Which of 9 crystals of four elements has an effective electron mass of 0.46 mₑ, within 0.02 mₑ? To answer this, the effective electron mass is calculated with PBEsol in VASP for one candidate after another. All calculations used structures that had been relaxed beforehand with LDA.

Earlier calculations give the minimum direct gap of each candidate, as listed below.

```
candidate	minimum direct gap (eV)
Cd2GeSnO6 (R3)	1.623
Sr2HfPbO6 (I4/m)	2.697
BaSrTi2O6 (P4/mmm)	2.005
AlGaInAs3 (P3m1)	0.307
AlGaAg2Te4 (I-4)	0.770
YSc2In2N5 (Imm2)	0.924
InPb2SbO6 (P4/mmm)	1.735
Zn3Cd2Se2S3 (R3m)	0.804
Cs2In2Br3F3 (R3m)	2.816
```

Since earlier results for crystals of four elements mostly pair a larger minimum direct gap with a larger effective electron mass, the minimum direct gap of each candidate serves as a guide to its effective electron mass.

The search begins with BaSrTi2O6. Its effective electron mass is 0.54 mₑ.

The result is above the target. We therefore move to a crystal with a smaller minimum direct gap, namely Cd2GeSnO6 (1.623 eV), which gives 0.19 mₑ.

A linear estimate puts the target at a minimum direct gap of about 1.918 eV. Of the remaining crystals, InPb2SbO6 comes closest with 1.735 eV, and its calculation gives 0.33 mₑ.

Summary of the search: no match was found. The minimum direct gap of the wanted crystal is expected to lie between 1.735 eV and 2.005 eV, based on the values obtained so far and the selection rule. The untried candidates all fall outside this range. The closest computed value is 0.54 mₑ, for BaSrTi2O6.